The biaxial strain in the (110) plane at which FeAuPd6 (P4/mmm) has a density of 12.02 g/cm³ (tolerance 0.01 g/cm³) is determined from a series of PBE calculations with VASP. Calculations are available only at 0, +0.5, +1 and +1.5 %.

Run 1: +1 %, result 11.96 g/cm³. It is known that stretching a crystal usually lowers its density. As the value so far is too low, the search continued with +0.5 %. The result was 12.03 g/cm³.

The deviation from the target 12.02 g/cm³ is within the tolerance, so the search stops here. Exactly 12.02 g/cm³ corresponds, by interpolation between the runs, to about +0.571 %.